Which of 15 crystals that contain germanium comes to an elastic constant C12 of 154 GPa, within 5 GPa, was determined through successive PET-MAD-S 1.6 calculations in UPET 0.3.1, one candidate per run. The table below lists the candidates together with their volume per atom, taken from earlier calculations.

```json
[
  {"candidate": "MgCdGe2O6 (R3)", "volume per atom (Å³)": 10.47},
  {"candidate": "ZnGeSn2P4 (I-4)", "volume per atom (Å³)": 23.29},
  {"candidate": "GeSn6Pb9 (R3m)", "volume per atom (Å³)": 38.02},
  {"candidate": "Si4Ge2SnC3 (P3m1)", "volume per atom (Å³)": 15.29},
  {"candidate": "Si4Ge3SnC8 (R3m)", "volume per atom (Å³)": 11.66},
  {"candidate": "Ga2GeTe (I-42d)", "volume per atom (Å³)": 26.41},
  {"candidate": "Si3Ge3N8 (R3)", "volume per atom (Å³)": 10.36},
  {"candidate": "Ge5PbC6 (P3m1)", "volume per atom (Å³)": 12.94},
  {"candidate": "SiGeSn6 (P-4m2)", "volume per atom (Å³)": 31.75},
  {"candidate": "Ge8Sn4Te8SeS3 (P3m1)", "volume per atom (Å³)": 27.65},
  {"candidate": "GeO2 (Fd-3m)", "volume per atom (Å³)": 20.62},
  {"candidate": "RuGe2 (I4/mcm)", "volume per atom (Å³)": 15.45},
  {"candidate": "ZnGeTe2 (R-3m)", "volume per atom (Å³)": 24.97},
  {"candidate": "Si5Ge6Sn3 (R3m)", "volume per atom (Å³)": 24.27},
  {"candidate": "Ge3Sb4 (P6_3/m)", "volume per atom (Å³)": 34.02}
]
```

Among crystals that contain germanium, a larger volume per atom has in earlier results mostly gone with a lower elastic constant C12, which served as a guide in choosing the next candidate. The first candidate is GeO2, whose elastic constant C12 comes out as 116 GPa. Too low a value calls for a smaller volume per atom, so Ge5PbC6, with 12.94 Å³, follows and gives 85 GPa. Against the general tendency, Ge5PbC6 lies further from the target, indicating that other factors besides the volume per atom play a part. As the value is below the target, Si3Ge3N8 is chosen next for its smaller volume per atom of 10.36 Å³, and it gives 152 GPa. Its result meets the target of 154 GPa within the tolerance, which identifies it as the crystal sought.